## How the biaxial strain in the (001) plane controls the strain normal to the plane of Fe3Pt (Cu3Au type)

Our question concerns Fe3Pt (Cu3Au type): what biaxial strain in the (001) plane brings its strain normal to the plane to 3.302 %, give or take 0.400 %? To find out, we run MEAM calculations in LAMMPS 22 Jul 2025. Only -2.4, -1.2, +1.2 and +2.4 % are available as settings for the runs, and any answer must be chosen from among them.

At +2.4 %, where we start, the calculation gives -3.948 %. Since the value is too low and a crystal that is stretched in a plane usually gets thinner across it, there is no need to test settings on the other side. The next run, at -1.2 %, produces 1.787 %. A straight line through the last two runs reaches the target at about -2.2 %. The nearest available setting is -2.4 %, and it gives 3.525 %. This lies within the tolerance of the target, so the search ends here.